Runs with SevenNet-0 in SevenNet 0.13.0 are used to pin down the biaxial strain in the (001) plane at which the in-plane stress of CuAu3Sn4 (C2/m) equals -0.6 GPa, to within 0.1 GPa. We can run at -2, -1, +1 and +2 % and at no other settings.

The first run, at +1 %, gives 0.5 GPa. Because more stretching needs more tensile stress, and the current value is too high, -1 % is the setting to try next. It gives -0.4 GPa. That step helped but fell short, and the next run goes on to -2 %. Result: -0.9 GPa. No setting hits the target. -2 % and -1 % are neighbours and -0.6 GPa lies between their results, but neither is within the tolerance. Closest is -1 % at -0.4 GPa. A straight line between the two reaches -0.6 GPa at about -1.4 %.